Finding the share of Ge replaced by P that gives Ge3Sn (R3m) a chosen lattice parameter c

Our task is to find the share of Ge replaced by P at which Ge3Sn (R3m) has a lattice parameter c of 20.3188 Å, within 0.0400 Å. Calculations with PBEsol, run in VASP, will answer it. Only the settings 0, 4.76, 8.33 and 16.67 % are open to calculation, and no values in between can be tried.

The search opens with a run at 4.76 %, which gives 20.3983 Å. The value is too high, but from one run we cannot tell the direction. So we try 16.67 %, which gives 19.7545 Å. The target is caught between 4.76 % and 16.67 %. A run at 8.33 %, in between, gives 20.2942 Å. This result lies within the tolerance, which completes the search. For exactly 20.3188 Å, interpolation between the runs suggests a setting of about 7.49 %.